The question considered here is which of 14 films with (001) faces has an ionisation energy of 6.589 eV, within 0.200 eV. The ionisation energy is calculated for one candidate at a time with optB88-vdW in SIESTA. Earlier calculations provide the band gap for every candidate. These values are given in the following table.

| candidate | crystal structure | film | band gap (eV) |
|---|---|---|---|
| CsHgSe(001) | – | 7 Å, Cs at the surface | 1.26 |
| RbHgSe(001) | – | 7 Å, Rb at the surface | 1.17 |
| Ba2SrS3(001) | – | 9 Å, Ba at the surface | 2.06 |
| SrS(001) | – | 9 Å, Sr at the surface | 2.55 |
| KH(001) | rock salt | 22.4 Å | 3.51 |
| SrCaPdO3(001) | – | 13 Å, Ca at the surface | 0.51 |
| Rb3B3H8F4(001) | – | 10 Å, F at the surface | 5.76 |
| CaCl2(001) | Pnnm | 4.1 Å | 5.82 |
| SrCa2S3(001) | – | 9 Å, Ca at the surface | 2.60 |
| RbBH4(001) | – | 10 Å, H at the surface | 6.00 |
| TlHgSe(001) | – | 7 Å, Tl at the surface | 0.66 |
| Rb3B3H8Cl4(001) | – | 10 Å, Cl at the surface | 1.22 |
| SrPb2S3(001) | – | 9 Å, Pb at the surface | 0.95 |
| BaSrPdO3(001) | – | 13 Å, Ba at the surface | 0.18 |

For films with (001) faces, previous results indicate that the ionisation energy is mostly higher where the band gap is larger. The choice of the next candidate is based on this trend. RbHgSe(001) is calculated first and gives 2.879 eV. A larger band gap is called for, as the last value was too low. For CaCl2(001), with a band gap of 5.82 eV, the calculation gives 8.010 eV. Being too high, this result points to a crystal with a smaller band gap. The choice falls on SrCa2S3(001) (2.60 eV), which yields 4.854 eV. Being too low, this result points to a crystal with a larger band gap. The choice falls on Rb3B3H8F4(001) (5.76 eV), which yields 6.526 eV. This value agrees with the target of 6.589 eV within the tolerance, so this crystal is the one sought.